### Locating the biaxial strain in the (0001) plane at which SiGe4SnN8 (R3m) attains a target minimum direct gap

The question addressed is which biaxial strain in the (0001) plane brings the minimum direct gap of SiGe4SnN8 (R3m) to 1.493 eV, within 0.005 eV. Answers are obtained from PBEsol calculations carried out in the unnamed code. Within this study, a crystal can be evaluated at -1, -0.5, 0, +0.5 and +1 % only.

The initial setting is 0 %. This gives 1.506 eV. This is above the target, and a single run does not show in which direction to move. A second run is therefore made at +0.5 %, giving 1.482 eV. The adjacent settings 0 % and +0.5 % enclose the target of 1.493 eV between their results, and no further setting lies between them. Neither result is within the tolerance. The closest result is that of +0.5 %, 1.482 eV, and a straight line between the two reaches the target near +0.27 %.